## Search among crystals with the half-Heusler structure for a target band gap

The aim is to find, among 13 crystals with the half-Heusler structure, one with a band gap of 0.76 eV, within 0.05 eV. Candidates are calculated one after the other with r2SCAN+rVV10 in the unnamed code. Each candidate has a volume per atom from earlier calculations. These are listed below.

| candidate | volume per atom (Å³) |
|---|---|
| LaNiBi | 24.75 |
| TiNiGe | 14.66 |
| YNiSb | 20.90 |
| InNiSb | 19.76 |
| TiCoAs | 14.26 |
| TiCoSb | 16.56 |
| ZnNiSb | 16.75 |
| YNiBi | 22.06 |
| NiSnSb | 20.64 |
| ScAuSn | 22.25 |
| ZrNiGe | 16.60 |
| LuNiSb | 19.84 |
| HfNiGe | 16.27 |

The search is guided by earlier results for crystals with the half-Heusler structure, in which a larger volume per atom mostly came with a smaller band gap. Run 1: LaNiBi, with a band gap of 0.50 eV. Since the value is below the target, the search moves to a smaller volume per atom. ScAuSn, at 22.25 Å³, yields 0.22 eV. The result for ScAuSn moved away from the target, against the rule of thumb. The volume per atom alone does not decide the outcome. The search continues. Since the value is below the target, the search moves to a smaller volume per atom. InNiSb, at 19.76 Å³, yields 0.00 eV. The result for InNiSb runs against the expected trend. The volume per atom does not fully determine the outcome. Further candidates follow. Since the value is below the target, the search moves to a smaller volume per atom. TiNiGe, at 14.66 Å³, yields 0.75 eV. This matches 0.76 eV within the tolerance. The search ends here.